# Finding the pressure that gives Nb5CN4 (R-3m) a chosen density

The aim is to find the pressure for which Nb5CN4 (R-3m) has a density of 8.482 g/cm³, with a tolerance of 0.008 g/cm³. Each run is a calculation with PBEsol in VASP. Results can be looked up for the settings 0, 1.5, 3 and 6 GPa, but not for any intermediate setting.

Starting at 0 GPa, we obtain 8.333 g/cm³. At this point the result is too low. It is known that pressure raises the density. The search therefore continues with 3 GPa, and the value becomes 8.409 g/cm³. Drawing a straight line through the last two results, we expect the target at about 5.9 GPa. The run at 6 GPa, the nearest setting we can use, gives 8.483 g/cm³. This meets the target within the tolerance. In total the search took three runs.